**Screening crystals of four elements for a given band gap**

The question here is which of 14 crystals of four elements has a band gap of 1.34 eV, within 0.06 eV. The band gap was calculated with PBE+D3(BJ) in GPAW 26.7.0, for one candidate at a time. We did not relax the structures again. They had already been relaxed with PBEsol. Before the search, the mean atomic mass of each candidate was already available. It is listed below.

```
candidate    structure  mean atomic mass (u)
GaIn4Sb3P2        Imm2                  95.6
ZnHg2PbTe4        Pmm2                 148.0
Cs2SI3Br3          R3m                 102.0
Mg6Cd2Se3S5       P3m1                  48.0
Zn2CdSe2S         P3m1                  72.2
SiGeSn2N4       Pmc2_1                  49.3
AlIn2Sb2P        I-4m2                  88.5
CdGeH2O4            Pm                  31.4
NaCuHgTe2        P-4m2                 108.5
Al2GaIn2As5         C2                  72.8
ZnCdHgS3          P3m1                  79.1
CdHgSnS4           I-4                  80.0
MgZn2CdSe4        Amm2                  72.9
SrBiIO2           Cmcm                  91.1
```

Among crystals of four elements, a higher mean atomic mass mostly goes with a smaller band gap, according to earlier results. This guides which candidate to try next.

1. For the first candidate, Zn2CdSe2S, the calculation yields a band gap of 1.23 eV.
2. The result falls short of the target, which points to a crystal with a lower mean atomic mass. For SiGeSn2N4, with 49.3 u, the value is 0.62 eV.
3. Here the rule of thumb does not hold: SiGeSn2N4 moves the result away from the target. Other factors besides the mean atomic mass evidently matter, and the search continues. Since the result is too low, we moved to a lower mean atomic mass and calculated CdGeH2O4 (31.4 u), obtaining 1.33 eV.

This crystal is the one we were looking for, and the search ends here.